Which of the crystals with the cubic perovskite structure comes closest to a target elastic constant C12

To find a crystal among 9 crystals with the cubic perovskite structure with an elastic constant C12 of 80.8 GPa (within 2.0 GPa), I calculated candidates one at a time using HSE06 in the unnamed plane-wave code.

Based on earlier calculations, the candidates have the following volume per atom:

```
candidate	volume per atom (Å³)
SrGeO3	10.945
CaGeO3	10.386
BaSiO3	10.755
BaTiO3	12.579
NaTaO3	12.234
KTaO3	12.668
LiTaO3	12.075
TaAgO3	12.394
BaGeO3	11.880
```

Among crystals with the cubic perovskite structure, a larger volume per atom mostly goes with a lower elastic constant C12, at least in earlier results. That is a useful guide here.

A first run on SrGeO3 yields 125.1 GPa. Since the result is above the target, I picked NaTaO3, with a larger volume per atom of 12.234 Å³, and got 80.7 GPa. This crystal matches 80.8 GPa within tolerance, which ends the search.